The question was which of these 9 films with (010) faces that contain nitrogen has an ionisation energy of 5.840 eV, give or take 0.100 eV. I ran the candidates one by one with LDA in SIESTA. All crystal structures come from an earlier relaxation with PBE.

Below is what earlier calculations give for the band gap of each candidate.

```
candidate,crystal structure,film,band gap (eV)
Y2Sc3AlN6(010),C2/m,9.7 Å,0.7
Al2GaInN4(010),Cm,6.5 Å,1.6
Si2N2O(010),Cmc2_1,5.5 Å,2.5
Sc2AlInN4(010),C2/m,4.8 Å,0.3
MgSiN2(010),Pna2_1,13.0 Å,3.0
YScN2(010),C2/m,8.3 Å,0.3
Ga3InN4(010),Cm,8.3 Å,1.0
Ge2SiN4(010),P2_1/m,4.6 Å,0.5
Si2GeN4(010),P2_1/m,6.0 Å,1.5
```

Earlier results help here. For films with (010) faces that contain nitrogen, those with a larger band gap mostly show a higher ionisation energy. So the band gap guides the search.

Sc2AlInN4(010) came first, with a result of 3.926 eV.

The result was below the target. So I went to a larger band gap and chose Si2GeN4(010) (1.5 eV). That gave 6.330 eV.

The result was above the target. So I went to a smaller band gap and chose Ga3InN4(010) (1.0 eV). That gave 5.777 eV.

This one fits, so I stopped here.